### Screening of films that contain arsenic for a chosen ionisation energy

We seek, among 12 films that contain arsenic, a crystal whose ionisation energy equals 5.3 eV to within 0.1 eV. Each candidate is computed in turn with PBE in VASP. As a starting point, the table below gives the band gap of each candidate from earlier calculations.

```
candidate	crystal structure	film	band gap (eV)
AlInSbAs(11-20)	R3m	8.7 Å	0.908
Ga5Sb2As3(100)	C2	14.1 Å	0.709
Ga3As2P(010)	Imm2	12.0 Å	1.048
In4As2PN(010)	Cm	4.1 Å	1.600
Ga3As2N(100)	Imm2	5.7 Å	0.729
Ga2In3As3P2(11-20)	R3m	6.3 Å	0.592
GaAlAs2(11-20)	P3m1	6.1 Å	0.931
CrCuAsBr(11-20)	R3m	5.6 Å	0.289
In5As4P(100)	I-4m2	4.3 Å	1.447
Y4CdAs4S(11-20)	R3m	6.8 Å	0.757
Al4SbAs3(010)	Cm	4.1 Å	1.780
In2SbAs(100)	Pmn2_1	6.8 Å	0.448
```

For films that contain arsenic, earlier results show that a larger band gap mostly goes with a higher ionisation energy. This trend guides the choice of the next candidate.

1. For In2SbAs(100), the first candidate, the calculated ionisation energy is 4.8 eV.
2. Since the value is too low, AlInSbAs(11-20) is tried next, having a larger band gap of 0.908 eV. It yields 4.9 eV.
3. Next is In5As4P(100), whose band gap of 1.447 eV is larger. Its result is 5.1 eV.
4. A larger band gap is needed, and In4As2PN(010) (1.600 eV) is calculated next, returning 5.4 eV.

This crystal is the one sought, and the search ends after four runs.